Finding the pressure that gives HgPbSeS (R3m) its wanted volume per atom

The aim is to find the pressure at which HgPbSeS (R3m) attains a volume per atom of 30.006 Å³, to within 0.100 Å³. Calculations with rev-vdW-DF2 in VASP provide the answer. Only the settings 0, 1, 2 and 3 GPa enter the calculations, so the answer must come from among them.

A first run at 2 GPa returns 30.605 Å³. The search now has a value that is too high. Because pressure lowers the volume per atom, it turns to 3 GPa, and this run produces 29.950 Å³. The value now falls within the tolerance, which ends the search after two runs. Between the runs, an interpolation places the exact value of 30.006 Å³ at about 2.91 GPa.